The maximum zone-centre phonon frequency without LO shift of crystals of four elements: looking for a target value

Out of 16 crystals of four elements, I looked for one with a maximum zone-centre phonon frequency without LO shift of 664.9 cm⁻¹, within 30.0 cm⁻¹. Each candidate was calculated in turn using PBEsol in SIESTA.

The mean nearest-neighbour distance of each candidate is already known from earlier calculations and is listed in the table below.

| candidate | structure | mean nearest-neighbour distance (Å) |
|---|---|---|
| LiLaPbP2 | Pmmm | 2.695 |
| TlSbPBr | R3m | 2.900 |
| Bi4PClO4 | C2/m | 2.437 |
| RbKCuBr4 | I-4m2 | 2.687 |
| AlNiCuAg | F-43m | 2.571 |
| MgCd3SeS3 | R3m | 2.493 |
| Ba2ZrSnO6 | Fm-3m | 2.255 |
| Ga2In2AsN3 | Pm | 2.044 |
| CdAu2GeTe4 | I-42m | 2.717 |
| Bi2SCl2O | P-4m2 | 2.785 |
| SrZr2PbO6 | Fm-3m | 2.241 |
| NaSeCN | R3m | 1.705 |
| CdCu2SnSe4 | I-42m | 2.458 |
| Re2MoSeO12 | P4mm | 1.787 |
| GaIn2Sb2As | Imm2 | 2.624 |
| SrSn2PbO6 | P4/mmm | 2.215 |

In earlier results for crystals of four elements, the mean nearest-neighbour distance and the maximum zone-centre phonon frequency without LO shift mostly move in opposite directions, with a larger mean nearest-neighbour distance going with a lower maximum zone-centre phonon frequency without LO shift, and this guided the choice.

First, NaSeCN was calculated, and the result is 1989.5 cm⁻¹. The value is above the target, so the next candidate has a larger mean nearest-neighbour distance. This is CdAu2GeTe4 (2.717 Å), which gives 218.0 cm⁻¹. A linear estimate based on the last two results suggests a mean nearest-neighbour distance of about 2.462 Å. Of the remaining crystals, CdCu2SnSe4 (2.458 Å) lies nearest to this, and its result is 224.1 cm⁻¹. As this is too low, a crystal with a smaller mean nearest-neighbour distance was needed, and Ga2In2AsN3, at 2.044 Å, gives 658.1 cm⁻¹. As this falls within the tolerance, this crystal is the one sought, and no further crystals were examined.